Among 15 films with (10-10) faces, we look for one with an electron affinity of 2.13 eV, within 0.08 eV. The electron affinity is calculated for one candidate at a time with HSE06@PBE in GPAW. These calculations start from structures that had already been relaxed, using r2SCAN rather than the method applied here. Here is the band gap for each candidate, as found in earlier calculations.

| candidate | crystal structure | film | band gap (eV) |
|---|---|---|---|
| CdPbSe2(10-10) | P6_3mc | 3.7 Å | 1.9 |
| MgS(10-10) | P6_3mc | 6.9 Å | 3.8 |
| ZnSe(10-10) | P6_3mc | 10.4 Å | 2.4 |
| HfGeO4(10-10) | P6_3mc | 5.2 Å | 2.9 |
| ZnTe(10-10) | P6_3mc | 11.1 Å | 2.1 |
| Al2GaB3N6(10-10) | P31m | 8.6 Å | 3.9 |
| KAgBr2(10-10) | P-3m1 | 3.7 Å | 3.6 |
| CsCdBr3(10-10) | P6_3/mmc | 6.6 Å | 4.3 |
| AlAs(10-10) | wurtzite | 3.5 Å | 3.3 |
| Ga6SbAs5(10-10) | P31m | 18.2 Å | 1.3 |
| CsICl2(10-10) | R-3m | 5.4 Å | 3.2 |
| AlP(10-10) | wurtzite | 6.7 Å | 2.7 |
| Mg2SnS3(10-10) | P-3m1 | 6.6 Å | 3.0 |
| CdPbSeS(10-10) | P6_3mc | 7.1 Å | 2.3 |
| ZnO(10-10) | wurtzite | 11.4 Å | 2.6 |

The choice of candidates is guided by what earlier results show for films with (10-10) faces: a larger band gap usually comes with a smaller electron affinity.

We start with MgS(10-10). Its electron affinity is 3.53 eV. Too high, so we move to a larger band gap. The choice is CsCdBr3(10-10), whose band gap is 4.3 eV, and its result is 2.18 eV. With this, the target of 2.13 eV is met within the tolerance, and the search among the crystals is over.